Among 11 crystals of three elements, we seek a density of states near the Fermi level of 0.247 states/eV per atom, allowing a deviation of 0.010 states/eV per atom. Calculations with rev-vdW-DF2 in Quantum ESPRESSO proceed one candidate at a time.

Before any calculation, we have the mean atomic mass of every candidate, as follows.

| candidate | mean atomic mass (u) |
|---|---|
| AlPbTe (R-3m) | 121 |
| NiPt3Te4 (R3m) | 144 |
| TaMoSe4 (Pm) | 99 |
| Tl2PbC2 (P-3m1) | 128 |
| TiW2Se6 (R-3) | 99 |
| B2AsN (P-3m1) | 28 |
| TiPtSe4 (C2/m) | 93 |
| Si3Sn2C5 (R3m) | 38 |
| Ga2Te2Se (R3m) | 95 |
| GaPSe3 (R-3) | 68 |
| Pt2Bi2Te5 (P-3m1) | 161 |

Earlier calculations on crystals of three elements reveal a trend: the crystals with a higher mean atomic mass mostly show a higher density of states near the Fermi level as well. The search follows this trend.

The search starts with Pt2Bi2Te5. Its density of states near the Fermi level is 0.521 states/eV per atom. Since the result exceeds the target, the next candidate has a lower mean atomic mass. We take TiPtSe4 (93 u) and find 0.262 states/eV per atom. We are above the target and move to GaPSe3, whose mean atomic mass of 68 u is lower. This gives 0.440 states/eV per atom. Here GaPSe3 departs from the expected trend and moves away from the target, so more than the mean atomic mass matters. The search continues. We are above the target and move to B2AsN, whose mean atomic mass of 28 u is lower. This gives 0.249 states/eV per atom. The result meets the target of 0.247 states/eV per atom, so this crystal is the one sought.